This part of the data set records a search for the biaxial strain in the (0001) plane that brings the mean nearest-neighbour distance of InAgBr2 (P-3m1) to 3.0067 Å, to within 0.0020 Å, using calculations with optB88-vdW in SIESTA. Calculations in this data set can be run only at 0, +1.5, +3 and +4.5 %, and no intermediate settings are available.

The initial run is made at 0 % and gives 2.9970 Å. The value so far was too low, and since stretching a crystal usually moves its atoms apart, the search moved to +3 %, which gave 3.0180 Å. From a straight line through the previous two points, the target should lie at about +1.4 %. The run at +1.5 %, the closest setting available, returns 3.0067 Å. This meets the target of 3.0067 Å within the tolerance, and the search stopped after three runs in total.